Searching films that contain selenium for the desired electron affinity

Among 9 films that contain selenium, the one with an electron affinity of 3.957 eV, within 0.040 eV, was sought by calculating one candidate after another with r2SCAN+rVV10 in the unnamed plane-wave code. Before these calculations, all structures were relaxed with r2SCAN.

Previous calculations supply the band gap for all candidates, listed in the table that follows.

| candidate | crystal structure | film | band gap (eV) |
|---|---|---|---|
| BeAg2SnSe4(100) | I-4 | 8.8 Å | 1.2 |
| Zn2CdHg3Se3S3(10-10) | P31m | 6.2 Å | 2.0 |
| Zn2SeS(11-20) | P3m1 | 9.7 Å | 2.7 |
| Cd2Hg3Te3Se2(010) | Cm | 9.2 Å | 1.2 |
| FeAsSe(001) | P2_1/c | 10.8 Å | 0.2 |
| CdHg2Te2Se(11-20) | P3m1 | 9.2 Å | 1.1 |
| Cu2GeSe3(010) | Cc | 11.9 Å | 0.3 |
| GaInAg2Se4(100) | I-4 | 15.0 Å | 0.7 |
| MgZnSe2(10-10) | R-3m | 4.4 Å | 0.3 |

Since earlier results for films that contain selenium mostly pair a larger band gap with a smaller electron affinity, candidates were chosen with this in mind.

The first candidate is MgZnSe2(10-10), whose electron affinity comes out as 4.290 eV.

Since the result lies above the target, the next candidate has a larger band gap. It is CdHg2Te2Se(11-20), at 1.1 eV, and it gives 4.237 eV.

To bring the value down, the search moves to a larger band gap and takes BeAg2SnSe4(100) (1.2 eV), which gives 3.943 eV.

This is the crystal the search was looking for, so no further candidates were examined.